## A crystal with the wanted effective electron mass among crystals that contain indium

I looked for an effective electron mass of 0.162 mₑ, within 0.020 mₑ, among 13 crystals that contain indium. Each candidate was calculated in turn, using PBE+D3 in CP2K 2026.2. Earlier calculations give the minimum direct gap for each candidate:

```
candidate,structure,minimum direct gap (eV)
NaInCl4,C2/m,3.037
InCuCl4,C2/m,0.349
ZnIn2S4,I-4,1.518
LiIn2AgSe4,I-4,0.782
AlIn2AsP2,P3m1,0.485
Al3InSb2As2,Pmm2,0.392
AlGa2InO6,Cm,1.791
In2Si2O7,C2/m,2.643
AlInCu2Te4,I-4,0.437
AlGaIn2S6,R3,1.016
Al3In2Sb4As,Imm2,0.425
GaIn2P3,Imm2,0.709
LiIn2AgTe4,I-4,0.779
```

I chose by minimum direct gap. In earlier results for crystals that contain indium, crystals with a larger minimum direct gap mostly have a larger effective electron mass.

I started with NaInCl4, which gave 0.528 mₑ. The result was above the target. So I went to a smaller minimum direct gap and chose ZnIn2S4 (1.518 eV). That gave 0.183 mₑ. Too high. Next was AlGaIn2S6, with a smaller minimum direct gap of 1.016 eV. The result was 0.098 mₑ. The search came up empty after three runs. For a target of 0.162 mₑ, the results and the search rule say the minimum direct gap should lie between 1.016 eV and 1.518 eV. No untried candidate does. ZnIn2S4 was the closest, at 0.183 mₑ.